For ScAl3 (Cu3Au type), which uniaxial strain along z gives a pressure of -2.6 GPa? Within 0.1 GPa is close enough. Calculations with LDA in the unnamed code will tell. Runs are only possible at +0.6, +1.2, +1.8, +2.4 and +3 %.

Run one, at +1.2 %, returns -1.1 GPa. The result so far is too high. Physics gives a guide here: stretching a crystal lowers the pressure in it. Following it, we choose +2.4 % and obtain -2.1 GPa.

A linear estimate from the last two points puts the target near +3.00 %. We run at +3 %, the closest setting on offer, and get -2.6 GPa. This is within the tolerance, so the search ends.

For reference, the runs are set out below in the order in which they were done.

<table>
<tr><th>strain (%)</th><th>pressure (GPa)</th></tr>
<tr><td>1.2</td><td>-1.1</td></tr>
<tr><td>2.4</td><td>-2.1</td></tr>
<tr><td>3</td><td>-2.6</td></tr>
</table>